We look for the share of Se replaced by Te that brings the density of states near the Fermi level of HfSe2 (CdI2 type) to 0.305 states/eV per atom, with a tolerance of 0.005 states/eV per atom, using LDA calculations in FLEUR MaX-R8.1. Each crystal structure was first relaxed with PBE+D3(BJ), and the calculations were then performed on the relaxed structures. The set of available settings is limited to 25, 50, 75 and 100 %.

At 25 %, the first calculation gives 0.198 states/eV per atom.

At the extreme setting the value is too low. With no setting further out to try, the search has to continue on the opposite side, and 75 % is the next candidate. Its result is 0.280 states/eV per atom.

A straight line through the last two runs reaches the target at about 90 %. The nearest available setting is 100 %, which gives 0.302 states/eV per atom.

This is within the tolerance, so the search stops here.